Finding the biaxial strain in the (001) plane that gives SnPbTe2 (Pmma) a chosen volume per atom

The goal here is to find the biaxial strain in the (001) plane at which SnPbTe2 (Pmma) has a volume per atom of 34.628 Å³, within 0.030 Å³. We answer this with PET-OMat-S, using UPET 0.3.1. Keep in mind that the settings are fixed in advance. Only -1, -0.5, 0, +0.5 and +1 % can be used.

As a starting point, we take 0 %. The result is 34.765 Å³. At this point the value is too high. It is known that stretching a crystal usually gives it more volume, so the search moves to -1 %. The result there is 34.475 Å³. If we draw a straight line through the last two results, it meets the target at roughly -0.47 %. We use the closest setting, -0.5 %, and obtain 34.620 Å³. With this result close enough to 34.628 Å³, the search ends after three runs.

The runs discussed above are gathered in the following table, listed in the order they were carried out.

| strain (%) | volume per atom (Å³) |
|---|---|
| 0 | 34.765 |
| -1 | 34.475 |
| -0.5 | 34.620 |